This section describes a search for the thickness of a film with (11-20) faces that brings the mean nearest-neighbour distance of HfTaN2 (P-6m2) to 2.108 Å, within a tolerance of 0.004 Å. All runs used PET-OMAD-S in UPET. Only the settings 4.5, 6, 7.5 and 9 Å are accessible in these calculations.

At 9 Å, the first calculation yields 2.124 Å.
Because the first run was made at an extreme setting and its value came out too high, the search can move in one direction only. With 6 Å, the result is 2.084 Å.
The target therefore lies between the results at 6 Å and 9 Å, so the next run is at 7.5 Å, between the two. It gives 2.108 Å.
The result falls within the tolerance, which completes the search after three runs.